At which share of Cs replaced by Rb does the volume per atom of CsO (Immm) come to 24.8 Å³, within 0.2 Å³? Calculations with PBEsol in VASP answer this. At present, the runs are limited to 0, 16.7, 50, 83.3 and 100 %.

First, at 83.3 %: 22.3 Å³. Too low so far. A single point cannot tell which way the value moves, so another run is made at 50 %, giving 23.6 Å³. A straight line through the last two runs reaches the target at about 19 %. The nearest available setting is 16.7 %, which gives 24.8 Å³. This is within the tolerance, so the search ends here.